Calculations with PET-MAD-S 1.6, performed in UPET, are used to locate the biaxial strain in the (001) plane at which NbCo2 (cubic Laves) has an in-plane stress of 2.66 GPa, within 0.60 GPa. Within this study, a crystal can be computed at -2, -1, +1 and +2 % only.

An initial run is made at -2 %, and it gives -6.89 GPa.

It is well established that more stretching needs more tensile stress. As the current result was too low, the setting -1 % was the sensible next choice, and it returned -3.34 GPa.

A straight line through the last two runs reaches the target at about +0.7 %. The nearest available setting is +1 %, which gives 3.06 GPa.

With this result inside the tolerance, the search is complete after three runs.

The following table summarises each of these runs in turn, from the first to the last.

| strain (%) | in-plane stress (GPa) |
|---|---|
| -2 | -6.89 |
| -1 | -3.34 |
| 1 | 3.06 |